## Selecting one of the crystals of space group I4_1/a that contain oxygen by its elastic constant C11

Target: an elastic constant C11 of 307 GPa, within 9 GPa. Candidates: 9 crystals of space group I4_1/a that contain oxygen. Each is calculated with PET-OMAD-S in UPET, one at a time.

The following table gives the mean nearest-neighbour distance of every candidate. The values come from earlier calculations.

| candidate | mean nearest-neighbour distance (Å) |
|---|---|
| ZrSiO4 | 1.7389 |
| BaMoO4 | 1.9339 |
| SbAsO4 | 1.8458 |
| SrMoO4 | 1.9079 |
| MoPbO4 | 1.9165 |
| KTcO4 | 1.8965 |
| BiPO4 | 1.7038 |
| CaMoO4 | 1.8875 |
| NiAu2O4 | 1.9080 |

Earlier results for crystals of space group I4_1/a that contain oxygen show that those with a larger mean nearest-neighbour distance mostly have a lower elastic constant C11. This guides the choice.

We start with BaMoO4, which gives 92 GPa. Too low. Next is ZrSiO4, whose mean nearest-neighbour distance is smaller at 1.7389 Å. The result is 428 GPa. This is too high. A crystal with a larger mean nearest-neighbour distance is next: SbAsO4, with 1.8458 Å. It gives 175 GPa. The search ends without a match. Based on the results so far and the search rule, the wanted crystal should have a mean nearest-neighbour distance between 1.7389 Å and 1.8458 Å. No untried candidate falls in that range. The closest result was for ZrSiO4, at 428 GPa.